The strain along [11-20] under uniaxial stress that brings the uniaxial stress of MgSn2Pb3Se6 (P3m1) to -1.23 GPa ± 0.10 GPa is sought, using PBEsol in VASP 6.6.1. The available settings are limited to -2, -1, +1 and +2 %. No other values can be run.

Starting at +2 % gives 1.16 GPa.

More stretching needs more tensile stress. As the value is too high, -1 % is the next setting to try. It gives -0.60 GPa.

From a straight line through the last two points, the target lies near -2.1 %. At -2 %, the nearest setting, the result is -1.20 GPa.

The target is met within the tolerance, which ends the search.